We have 16 crystals of space group R3 that contain oxygen and want one whose band gap is 2.861 eV, give or take 0.100 eV. The band gap is calculated with CP2K at the PBE level, one crystal at a time. Note for beginners: the structures were not relaxed with the same method. That step was done beforehand with LDA. Before we start, here is the mean atomic mass of each candidate, which is known in advance.

```
candidate   mean atomic mass (u)
NaLiTaNbO6                 39.98
Sc2AlGaO6                  28.26
LaScAlBiO6                 51.58
Sc2AlBiO6                  42.19
YSc2AlO6                   30.18
Zn2GeSnO6                  41.81
AlIn3O6                    46.74
Na2TaNbO6                  41.58
LaScAlInO6                 42.17
Mg2HfGeO6                  39.57
Sc3GaO6                    30.06
NaLiTa2O6                  48.78
NaLiNb2O6                  31.17
LaLuScAlO6                 48.18
Sc2AlInO6                  32.77
GaIn3O6                    51.02
```

Earlier results for crystals of space group R3 that contain oxygen show that those with a higher mean atomic mass mostly have a smaller band gap. We use this to guide our choice. Our first calculation is for GaIn3O6, and it gives 1.558 eV. We are below the target, so we go to Na2TaNbO6, whose mean atomic mass is lower at 41.58 u. This gives 2.833 eV. This lies within the tolerance, so we have found our crystal after two runs.